Search among crystals of three elements for a given transverse speed of sound

Which of 9 crystals of three elements has a transverse speed of sound of 3.356 km/s, within 0.090 km/s? Runs with r2SCAN in the unnamed code test one candidate at a time.

Table: mean nearest-neighbour distance for each candidate, from earlier calculations.

\begin{tabular}{lrr}
\hline
candidate & structure & mean nearest-neighbour distance (Å) \\
\hline
NbAl5Pt2 & I4/mmm & 2.592 \\
LaRuC & P4/nmm & 2.416 \\
TiBeCo2 & Heusler & 2.400 \\
YSc4N5 & Immm & 2.249 \\
ZrCoP2 & P4/nmm & 2.426 \\
GaCuO2 & P6\_3/mmc & 1.884 \\
AlIn3N4 & Pm & 2.021 \\
RbPbI3 & cubic perovskite & 3.430 \\
Cu2PtRh & I4/mmm & 2.614 \\
\hline
\end{tabular}

The choice uses a trend seen before in crystals of three elements. Crystals of this kind with a larger mean nearest-neighbour distance mostly have a lower transverse speed of sound.

Start with LaRuC. The run gives 2.081 km/s. This is too low. The next choice is AlIn3N4, whose mean nearest-neighbour distance is smaller, at 2.021 Å. It gives 3.307 km/s. The result is within the tolerance. This crystal is the answer. The search took two runs.